The question is which of 9 crystals that contain tantalum has a bulk modulus of 295.40 GPa, within 5.00 GPa. We calculate the bulk modulus one candidate at a time with PET-OMAD-S in UPET.

For each candidate, the formation energy from earlier calculations is listed below.

| candidate | structure | formation energy (eV/atom) |
|---|---|---|
| Hf2TaNbC4 | Imm2 | -0.870 |
| TaNbSb2 | Imm2 | -0.129 |
| TaWGe2 | R-3m | 0.416 |
| TaNb4CN4 | P3m1 | -1.160 |
| Ti3TaGe2 | I4mm | -0.590 |
| TaNb3Bi2P2 | Pmm2 | -0.277 |
| TaP | I4_1md | -1.030 |
| ZrTi2Ta2Si5 | R3m | -0.406 |
| Hf3TaC4 | Pm-3m | -0.967 |

Within crystals that contain tantalum, the bulk modulus is mostly lower when the formation energy is higher, based on earlier results. We lean on that here. For the first candidate, TaWGe2, the bulk modulus is 172.68 GPa. The result is below target, so a lower formation energy is called for. Ti3TaGe2 has -0.590 eV/atom and comes out at 145.09 GPa. The result for Ti3TaGe2 moved away from the target, against the rule of thumb, so formation energy is clearly not the whole story. We carry on. We fell short, so the next pick has a lower formation energy. That is TaNb4CN4, with -1.160 eV/atom, giving 292.96 GPa. The search is done, since this crystal is the match. Total: three runs.